The question is at which strain along [110] under uniaxial stress the volume per atom of Ba2ZrO4 (I4/mmm) comes to 17.07 Å³, within 0.02 Å³. The runs use PBE in Quantum ESPRESSO. The choice of setting is limited to -3, -1.5, 0, +1.5 and +3 %.

The search starts at 0 %. The result is 17.30 Å³.

Result so far: too high. From physics, stretching a crystal usually gives it more volume. The search therefore continues with -3 %, which gives 17.08 Å³. The result is close enough to the target. No further run is needed.